For GaCuO2 (P6_3/mmc), I look for the strain along [0001] under uniaxial stress at which the electronic permittivity comes to 5.954, within 0.008, using PBEsol in VASP. Keep in mind that the setup allows -1, 0, +1 and +2 % and nothing else.

At 0 %, the first run comes out at 5.932. The value is too low. With only one run I cannot tell the direction, so I try +2 % next and get 6.019. The target lies between the results at 0 % and +2 %, so I try +1 %, which lies between them. It gives 5.974. Although 5.954 falls between the results for the neighbouring settings 0 % and +1 %, neither of them comes within the tolerance, so the search ends without a match. Of the two, +1 % comes closest with 5.974, and interpolating linearly between them puts the target near +0.5 %.